Determination of the biaxial strain in the (001) plane required for a target minimum direct gap in CsPbF3 (cubic perovskite)

The aim was to identify the biaxial strain in the (001) plane at which CsPbF3 (cubic perovskite) has a minimum direct gap of 2.361 eV, within 0.010 eV. To this end, LDA calculations were carried out with Quantum ESPRESSO. The atomic positions and cell parameters had been optimized with PBEsol before these calculations were performed. The search is limited to the values -1.5, -0.75, 0, +0.75 and +1.5 %, at which calculations can be performed.

The search was started at 0 %, where 2.544 eV was found. As the result exceeded the target and one run does not indicate the direction, a second calculation was performed at −0.75 %, yielding 2.455 eV.

Linear estimation from the last two runs gives approximately −1.54 %. The calculation was therefore performed at −1.5 %, the nearest setting available, and gave 2.362 eV. This result agrees with the target within the tolerance, so that no further runs were required.